Among 11 crystals of space group P3m1 that contain nitrogen, the one with an estimated Vickers hardness of 5.91 GPa, within 0.20 GPa, is sought. Candidates are calculated one after another with PBEsol, using VASP. The mean nearest-neighbour distance of each candidate, known from earlier calculations, is listed in the following table.

| candidate | mean nearest-neighbour distance (Å) |
|---|---|
| In3P2N | 2.3527 |
| Ga2PN | 2.0637 |
| AlGaIn4N6 | 2.0309 |
| GaIn2N3 | 2.0458 |
| Al2GaP2N | 2.1516 |
| Ga3As2N | 2.2019 |
| In2PN | 2.2661 |
| B2PN | 1.6892 |
| Al2PN | 2.0250 |
| GaInN2 | 1.9928 |
| AlGa2PN2 | 2.0038 |

The choice was guided by a trend found in earlier results for crystals of space group P3m1 that contain nitrogen: where the mean nearest-neighbour distance is larger, the estimated Vickers hardness is mostly lower. Al2PN is calculated first and gives 8.38 GPa. Since the result is too high, Ga2PN is chosen next for its larger mean nearest-neighbour distance of 2.0637 Å. Its calculated value is 8.58 GPa. Contrary to the rule of thumb, Ga2PN gives a value further from the target. The mean nearest-neighbour distance is therefore not the sole factor, and the search goes on. To lower the result, a candidate with a larger mean nearest-neighbour distance is selected: Al2GaP2N (2.1516 Å), giving 7.83 GPa. The value exceeds the target. The next candidate therefore has a larger mean nearest-neighbour distance: Ga3As2N, at 2.2019 Å, which gives 5.79 GPa. Its value lies within the tolerance, and it is thus the crystal sought.